**Finding the pressure that gives GaIn3TeSe3 (P3m1) a chosen maximum zone-centre phonon frequency without LO shift**

This section describes how I searched for the pressure at which the maximum zone-centre phonon frequency without LO shift of GaIn3TeSe3 (P3m1) equals 258.8 cm⁻¹ within 0.7 cm⁻¹, with calculations at the PBE+D3(BJ) level in GPAW. Only 0, 0.5, 1 and 2 GPa can be used as settings.

At 0 GPa, the first calculation yields 252.5 cm⁻¹.

The value from the first run, taken at an end of the range, was too low. The settings left to try all lie on the same side of it. Of these, 1 GPa is next, with a result of 260.2 cm⁻¹.

Because the results at 0 GPa and 1 GPa lie on either side of the target, I tried 0.5 GPa next. This gives 256.5 cm⁻¹.

The neighbouring settings 0.5 GPa and 1 GPa give results on either side of the target of 258.8 cm⁻¹, and no setting between them is available. Neither result lies within the tolerance. The closest is 1 GPa, with 260.2 cm⁻¹, and a straight line through both results meets the target near 0.81 GPa.